Screening films with (110) faces for a chosen ionisation energy

Here is a search problem. Which of these 11 films with (110) faces has an ionisation energy of 5.81 eV to within 0.05 eV? We answer it with VASP at the TPSS level, one candidate after another. Keep in mind that the geometries come from an earlier relaxation with r2SCAN. Earlier calculations give the band gap for each candidate, as listed here.

| candidate | crystal structure | film | band gap (eV) |
|---|---|---|---|
| Na2PtH6(110) | Fm-3m | 7.7 Å | 4.081 |
| H4BrN(110) | P-43m | 5.6 Å | 4.101 |
| LiInO2(110) | I4_1/amd | 9.2 Å | 1.764 |
| ZnSe(110) | zinc blende | 6.0 Å | 2.179 |
| InSb(110) | zinc blende | 9.4 Å | 0.808 |
| InN(110) | zinc blende | 12.5 Å | 0.342 |
| ZnF2(110) | rutile | 13.6 Å | 3.359 |
| ZnO(110) | zinc blende | 6.4 Å | 1.443 |
| GaAgSe2(110) | I-42d | 8.4 Å | 1.588 |
| AlP(110) | zinc blende | 17.4 Å | 1.268 |
| Cd2TeSe(110) | Pmn2_1 | 8.0 Å | 1.169 |

To choose the next candidate, we use a trend from earlier results for films with (110) faces: where the band gap is larger, the ionisation energy is mostly higher too.

We start with InN(110), which gives 5.05 eV. Since the result is too low, ZnO(110) comes next. Its band gap of 1.443 eV is larger. The calculation gives 5.84 eV. So this crystal is the one we were looking for.